## Crystals of space group P4/mbm with a prescribed volume per atom

Which of 11 crystals of space group P4/mbm reaches a volume per atom of 12.25 Å³, within 0.50 Å³? Each candidate is calculated in turn with PBEsol in the unnamed plane-wave code.

Already known for each candidate is the mean atomic mass, listed as follows.

| candidate | mean atomic mass (u) |
|---|---|
| TiTa2Si2 | 93.2 |
| Zr2NbSi2 | 66.3 |
| Zr2TaGe2 | 101.7 |
| Nb3B2 | 60.1 |
| La2Pd2Bi | 139.9 |
| NiPdB | 58.6 |
| V3B2 | 34.9 |
| Ti2In5 | 95.7 |
| Hf2In5 | 133.0 |
| Hf2TaSi2 | 118.8 |
| Ta3B2 | 112.9 |

For crystals of space group P4/mbm, earlier results show that a higher mean atomic mass mostly goes with a larger volume per atom, and this guides the choice. The calculation for Hf2In5, taken first, yields 22.63 Å³. Since the result lies above the target, the next candidate should have a lower mean atomic mass. The choice is Nb3B2 (60.1 u), giving 12.43 Å³. The crystal sought is thus found, its value meeting the target of 12.25 Å³ within the tolerance.